Goal: the strain along [11-20] under uniaxial stress that brings the volume per atom of LiGaO2 (R-3m) to 8.943 Å³, within 0.009 Å³. Each run is a calculation with r2SCAN in VASP. Runs are possible only at the following settings: -1.2, 0, +1.2 and +2.4 %.

The first run, at 0 %, gives 8.821 Å³. The value so far is too low. Since stretching a crystal usually gives it more volume, the next run moves to +2.4 %, which gives 8.939 Å³. The target of 8.943 Å³ is now met within the tolerance, so the search ends after two runs.